**Search over pressure for a prescribed density of Ta3VO10 (Pm)**

Target: density of Ta3VO10 (Pm) equal to 7.688 g/cm³, tolerance 0.020 g/cm³. Variable: pressure. Method: MACE-MPA-0+D3(BJ). Program: MACE 0.3.16. Runs are available only at the following settings: 0, 2, 4, 6 and 8 GPa.

The first run is made at 2 GPa and gives 7.525 g/cm³. Because pressure raises the density, and the value obtained so far is too low, the search moves to 6 GPa. This run gives 7.676 g/cm³. This is within the tolerance, and the search ends.